# Choice of a crystal among crystals of three elements by maximum atomic spin moment

Of 12 crystals of three elements, one is sought whose maximum atomic spin moment comes to 3.1 μB, within 0.2 μB. Each candidate is calculated in turn with PBE+U in VASP. From earlier calculations, the candidates have the following values of volume per atom:

```
candidate           volume per atom (Å³)
CaMn2F10 (C2)                       15.2
Li8Eu7Sn10 (Cmmm)                   27.1
ScCoF5 (Cmcm)                       14.6
Gd3Co3C (Fd-3m)                     18.3
CsMnF5 (Pmc2_1)                     18.4
Ta2Ni4O9 (P-3c1)                    10.9
Li2GdZn9 (C2/m)                     15.9
MnS2O6 (P2_1/c)                     15.0
EuCu4P2 (P4_2/mnm)                  15.1
Co5PdO8 (R-3m)                      10.7
Rb3GdCl6 (Fm-3m)                    38.8
SrEu4Br10 (R-3m)                    34.3
```

Among crystals of three elements, a larger volume per atom has mostly gone with a larger maximum atomic spin moment in earlier results, and the search uses this as a guide.

For the first candidate, Gd3Co3C, the maximum atomic spin moment comes out as 7.0 μB. Too high, so the search moves to a smaller volume per atom. The choice is Co5PdO8, with 10.7 Å³, which gives 2.7 μB. A straight line through the two latest results gives about 11.4 Å³ for the volume per atom. The nearest candidate left, Ta2Ni4O9 at 10.9 Å³, gives 1.8 μB. The rule of thumb fails for Ta2Ni4O9, whose result moved away from the target. The volume per atom does not settle the matter alone. Since the value lies below the target, Li2GdZn9 is chosen next for its larger volume per atom of 15.9 Å³. It yields 7.0 μB. A straight line through the last two results puts the target at a volume per atom of about 12.2 Å³. Of the crystals left, ScCoF5 comes nearest (14.6 Å³) and gives 2.8 μB. The result is too low. A crystal with a larger volume per atom follows, CaMn2F10 at 15.2 Å³, and gives 2.9 μB. The result lies within the tolerance, so this crystal is the one sought. The search took six runs.